### Tuning the minimum direct gap of AlInSe2 (Cm) by strain along [100] under uniaxial stress

At which strain along [100] under uniaxial stress does the minimum direct gap of AlInSe2 (Cm) come to 1.018 eV, within 0.020 eV? The question is addressed by calculations with PBE, carried out in VASP. Before these calculations, all structures had been relaxed using PBE+D3(BJ). Runs can be carried out at -2, -1, 0, +1 and +2 %, and at no other settings.

A first calculation is made at 0 % and gives 1.224 eV.

Because the value exceeds the target and one run gives no direction, the next calculation is made at +2 %, with the result 1.029 eV.

In total two runs were needed, as this result falls within the tolerance.